The target is a lattice parameter a of 4.698 Å for ZrC (rock salt), within 0.002 Å, and the setting to find is the pressure. The runs used r2SCAN in the unnamed plane-wave code. Settings other than 0, 2, 4 and 6 GPa cannot be run.

The first setting is 0 GPa. The result is 4.712 Å. The value so far is too high. Since pressure usually shortens the lattice parameters, the next run was 4 GPa, which gave 4.685 Å. A straight line through the last two runs reaches the target at about 2.1 GPa. The nearest available setting is 2 GPa, which gives 4.698 Å. The result is within the tolerance. The search is finished after three runs.

Here are the runs, in the order in which they were made:

| pressure (GPa) | a (Å) |
|---|---|
| 0 | 4.712 |
| 4 | 4.685 |
| 2 | 4.698 |